Which of 9 crystals that contain germanium has a lattice thermal conductivity at 300 K of 5 W/(m K) within 1 W/(m K)? Lattice thermal conductivity at 300 K is calculated one candidate at a time with PBEsol in the unnamed code. Each candidate's Debye temperature is already known from earlier calculations:

| candidate | structure | elastic Debye temperature (K) |
|---|---|---|
| CuGeAsSe | R3m | 268.8 |
| Si5GeSn2 | Cmm2 | 386.6 |
| Ge11Pb3 | R3m | 233.9 |
| CuGeAsS | R3m | 326.1 |
| Ge5SnN8 | R-3m | 712.7 |
| Si7Ge5 | P3m1 | 473.0 |
| Cu2GeTe3 | Imm2 | 219.5 |
| MgCu2GeTe4 | I-42m | 208.1 |
| CuGeAsTe | R3m | 208.4 |

Earlier results for crystals that contain germanium show that a higher Debye temperature mostly goes with a higher lattice thermal conductivity at 300 K. This guides the choice of candidates.

Starting with Ge5SnN8: lattice thermal conductivity at 300 K 31 W/(m K). Above the target, so a lower Debye temperature is tried next. Si5GeSn2, at 386.6 K, gives 29 W/(m K). The result is too high, which points to a lower Debye temperature. The next candidate is therefore MgCu2GeTe4, with a Debye temperature of 208.1 K, and it gives 5 W/(m K). Close enough to 5 W/(m K), so this is the crystal sought.